We seek the share of Hf replaced by Zr that brings the maximum zone-centre vibration frequency of CaHfN2 (R-3m) to 628.6 cm⁻¹. The tolerance is 0.6 cm⁻¹. Calculations use HSE06 in the unnamed code. Calculations are available only at 0, 33.3, 66.7 and 100 %.

A first run at 0 % yields 637.2 cm⁻¹. The search began at an end of the available settings. That result exceeds the target. The next candidate is 66.7 %, on the only side left. It yields 628.9 cm⁻¹. It matches the target of 628.6 cm⁻¹ within the tolerance. No further runs are needed.